**Identification of a crystal with a target Young's modulus among crystals of space group P-3m1**

A crystal with a Young's modulus of 57.06 GPa, within 10.00 GPa, was searched for among 10 crystals of space group P-3m1. To this end, the Young's modulus was computed with UPET, using PET-OMAD-S, for one candidate at a time.

The mean nearest-neighbour distance of each candidate, as known from earlier calculations, is listed in the following table.

| candidate | mean nearest-neighbour distance (Å) |
|---|---|
| Sc3AuRh2 | 2.763 |
| Sc2AlNi3 | 2.580 |
| La3C2I | 2.750 |
| YAl2Si2 | 2.578 |
| InAu2Sn | 2.798 |
| TaMo3N4 | 2.155 |
| CsRb2Cl3 | 3.376 |
| Zr2VC3 | 2.217 |
| CaZn2P2 | 2.504 |
| Zr3Hf3Al6C10 | 2.129 |

Candidates were selected with the help of earlier results for crystals of space group P-3m1, which show that a larger mean nearest-neighbour distance mostly coincides with a lower Young's modulus.

For TaMo3N4, the first candidate, the Young's modulus was calculated as 500.66 GPa. The result lay above the target. Accordingly, a candidate with a larger mean nearest-neighbour distance was selected, namely CsRb2Cl3 (3.376 Å), which gave 26.31 GPa. This result is too low, so a crystal with a smaller mean nearest-neighbour distance was chosen next: Sc3AuRh2, whose mean nearest-neighbour distance is 2.763 Å. It gave 96.24 GPa. This result is too high, so a crystal with a larger mean nearest-neighbour distance was chosen next: InAu2Sn, whose mean nearest-neighbour distance is 2.798 Å. It gave 62.96 GPa. Agreement within the tolerance was thereby obtained, and the search among the crystals was ended after four runs.